### Crystals of space group I-4m2: screening by density

The density of 8 crystals of space group I-4m2 is calculated one by one with SCAN in GPAW until one comes to 8.318 g/cm³ within 0.200 g/cm³. The mean atomic mass is already known for each candidate:

| candidate | mean atomic mass (u) |
|---|---|
| Si2Ge | 43 |
| TaSi | 105 |
| GaSi | 49 |
| Cd3TeSe2 | 104 |
| SiGe | 50 |
| Zn3TeSe2 | 80 |
| Al3As2P | 44 |
| Mg3TeSe2 | 60 |

In earlier results for crystals of space group I-4m2, those whose mean atomic mass is higher mostly have a higher density. The selection follows this rule, restricted to crystals of space group I-4m2.

1. Starting with Al3As2P, the calculated density is 3.290 g/cm³.
2. Below target, so a higher mean atomic mass is needed. TaSi, at 105 u, gives 10.563 g/cm³.
3. A straight line through the last two results puts the target at a mean atomic mass of about 86 u. Zn3TeSe2 comes nearest among those left (80 u) and gives 5.501 g/cm³.
4. This is too low, so a crystal with a higher mean atomic mass is next: Cd3TeSe2, with 104 u. It gives 5.670 g/cm³.

The search did not find the wanted crystal. Its mean atomic mass should fall between 104 u and 105 u, going by the rule followed and the results from four runs. No candidate left untried lies in that interval. The closest result was for TaSi, with 10.563 g/cm³.